The pressure at which Ba2TaBiO6 (R-3) attains a given band gap

At what pressure does the band gap of Ba2TaBiO6 (R-3) come to 2.371 eV, within 0.020 eV? This is settled by calculations with rVV10 in Quantum ESPRESSO. The geometries come from an earlier relaxation with r2SCAN. No settings other than 0, 5, 10, 15 and 20 GPa were accessible to the calculations.

The initial run at 0 GPa yields 2.603 eV. The value from the first run, made at an extreme setting, exceeds the target. With the search thus confined to one side, 10 GPa follows and gives 2.413 eV. The step moved toward the target without reaching it. Going further, to 15 GPa, gives 2.317 eV. Between the neighbouring settings 10 GPa and 15 GPa the value passes through the target of 2.371 eV, but neither result is within the tolerance. Of the two, 10 GPa comes closest, with 2.413 eV. Interpolating linearly, the target would be reached near 12.2 GPa.